## Finding the pressure that gives ZnS (wurtzite) a target lattice parameter c

Using PET-MAD-S 1.6+D3(BJ) in UPET 0.3.1, the pressure was adjusted from run to run to bring the lattice parameter c of ZnS (wurtzite) to 6.127 Å, within 0.010 Å. The available settings are limited to 0, 4, 8 and 16 GPa.

The search begins at 0 GPa, which yields 6.212 Å.

The current value is too high, and pressure usually shortens the lattice parameters. The search therefore continued with 8 GPa, which produced 6.054 Å.

A straight line through the last two runs reaches the target at about 4.3 GPa. The nearest available setting is 4 GPa, which gives 6.125 Å.

The result falls within the tolerance, which completes the search.